Biaxial strain in the (001) plane required for a target density of states near the Fermi level in Ti3NbSi4 (Pmmm)

At which biaxial strain in the (001) plane does the density of states near the Fermi level of Ti3NbSi4 (Pmmm) come to 0.613 states/eV per atom, to within 0.005 states/eV per atom? Calculations with PBEsol in VASP are used to find out. Only the settings -2.4, -1.2, 0, +1.2 and +2.4 % can be run.

At 0 %, the calculated value is 0.586 states/eV per atom.
The value is too low, and the direction of change is not yet known, so a second run is made at -2.4 %, giving 0.515 states/eV per atom.
A straight line through the last two points meets the target at about +0.9 %, so the next run is at +1.2 %, the nearest available setting. It gives 0.613 states/eV per atom.
This meets the target: at +1.2 % the value is 0.613 states/eV per atom, after three runs in total.